The question: which of 11 films with (10-10) faces that contain tellurium has an ionisation energy of 5.13 eV, within 0.05 eV? The ionisation energy is calculated with PBE in GPAW 26.7.0, for one candidate at a time. Each candidate's band gap is already known from earlier work. Here they are.

```
candidate	crystal structure	film	band gap (eV)
Mg3Te2Se(10-10)	P6_3mc	7.8 Å	2.3
MgTe(10-10)	wurtzite	4.0 Å	2.9
Zn3Te2S(10-10)	–	11 Å, S at the surface	1.3
Pb3Te2Se(10-10)	P-3m1	7.9 Å	0.6
Zn3Te2Se(10-10)	–	11 Å, Se at the surface	1.4
Ge2TeSe(10-10)	–	7 Å, Se at the surface	0.2
ZnTe(10-10)	–	11 Å, Te at the surface	1.6
BeTe(10-10)	wurtzite	13.8 Å	2.0
Mg3Te2S(10-10)	–	12 Å, S at the surface	2.3
Mg3Cd3Te2SeS3(10-10)	P31m	6.5 Å	2.1
CdTe(10-10)	P3_221	5.3 Å	1.0
```

Earlier results for films with (10-10) faces that contain tellurium show a pattern. Those with a larger band gap mostly have a higher ionisation energy. This guides our choice.

Zn3Te2S(10-10) comes first. Its ionisation energy is 5.48 eV. The result is above the target. We move to Pb3Te2Se(10-10), with a smaller band gap of 0.6 eV. Its result is 4.69 eV. Drawing a straight line through the last two results suggests a band gap of about 1.0 eV. Next is CdTe(10-10), which comes nearest with 1.0 eV. It returns 5.16 eV. That is the crystal we wanted. It took three runs.